Search over 12 crystals that contain gold for a bulk modulus of 69 GPa, within 7 GPa. One PBEsol calculation per candidate, run in SIESTA 5.4.2.

From earlier calculations, the volume per atom of each candidate is known:

| candidate | volume per atom (Å³) |
|---|---|
| Cu5AuSn6 (P-3m1) | 19.21 |
| MnAuSb (I-4m2) | 21.46 |
| Au2S (Pn-3m) | 24.23 |
| MgAuSb (half-Heusler) | 22.95 |
| Li2InAu (F-43m) | 16.89 |
| NbAu3Se4 (P-43m) | 27.68 |
| AuPd (P4/mmm) | 15.77 |
| AuPt (P4/mmm) | 16.05 |
| Nb3Au (Pm-3n) | 17.42 |
| Nb6AuPt (Pm-3) | 17.18 |
| KAu3Se2 (P-3m1) | 25.93 |
| AuPdSn8 (C222) | 24.58 |

For crystals that contain gold, earlier results link volume per atom and bulk modulus: where the volume per atom is larger, the bulk modulus is mostly lower. This sets the order of the search.

The search starts at Au2S, which gives a bulk modulus of 81 GPa. To bring the value down, AuPdSn8 is chosen for its larger volume per atom (24.58 Å³). Result: 65 GPa. This crystal meets the target within the tolerance. The search stops here.